Here I try to find, out of 11 crystals that contain yttrium, one whose static permittivity is 20 within 1. Each candidate is calculated separately with r2SCAN+D3(BJ) in the unnamed plane-wave code.

I list below the band gap of each candidate, as known from earlier calculations.

| candidate | band gap (eV) |
|---|---|
| Y2O3 (P-3m1) | 4.7 |
| LuYAl2O6 (Imm2) | 5.1 |
| YScGaN3 (P3m1) | 1.2 |
| BaYSe2F (P4/mmm) | 2.0 |
| YVO4 (I4_1/a) | 3.2 |
| YScV2O8 (I-4) | 2.9 |
| PaYO4 (I4_1/amd) | 3.2 |
| Ba2YSbO6 (Fm-3m) | 4.9 |
| YScAlN3 (P3m1) | 0.7 |
| YAl3O6 (R3) | 5.9 |
| YScInN3 (P3m1) | 1.5 |

Among crystals that contain yttrium, those with a larger band gap have mostly shown a lower static permittivity in earlier results. I relied on this when selecting candidates. The first candidate is YVO4, with a static permittivity of 15. To bring the value up, I pick BaYSe2F, with a smaller band gap (2.0 eV), and get 26. A linear estimate gives a band gap of about 2.7 eV. The nearest remaining candidate is YScV2O8 with 2.9 eV, and its result is 20. This crystal meets the target of 20, which ends the search.